The task is to pick out, from 11 films with (010) faces that contain carbon, one with an ionisation energy of 4.89 eV within 0.08 eV. The candidates are calculated singly with PBE in CP2K. For the geometry, we relied on structures relaxed earlier with PBEsol.

From previous calculations we know the band gap for every candidate. Here they are:

| candidate | crystal structure | film | band gap (eV) |
|---|---|---|---|
| KLaC2O6(010) | C2/m | 5.0 Å | 4.00 |
| Si3GeC(010) | Cm | 3.5 Å | 0.87 |
| Si2Ge3C(010) | Cm | 7.2 Å | 0.19 |
| Ge2SnC3(010) | Imm2 | 20.0 Å, H-capped | 1.54 |
| Pt2GeCO2(010) | Pc | 10.8 Å | 0.52 |
| Si6Ge3C(010) | Cm | 3.8 Å | 0.73 |
| CaC2(010) | C2/c | 6.1 Å | 1.80 |
| BaCSNCl(010) | P2_1/m | 6.9 Å | 3.78 |
| Mg3NiC4(010) | Immm | 8.6 Å | 0.34 |
| Si3Ge3SnC(010) | Cm | 3.8 Å | 0.67 |
| Si4GeC(010) | Imm2 | 3.6 Å | 0.31 |

Earlier results for films with (010) faces that contain carbon show that those with a larger band gap mostly have a higher ionisation energy. We use this to guide the choice. First up is BaCSNCl(010), with an ionisation energy of 5.39 eV. Too high. Going to a smaller band gap, we tried Ge2SnC3(010) (1.54 eV) and got 4.23 eV. Too low. Going to a larger band gap, we tried CaC2(010) (1.80 eV) and got 4.92 eV. That matches the target of 4.89 eV, so this crystal is our answer and the search is done.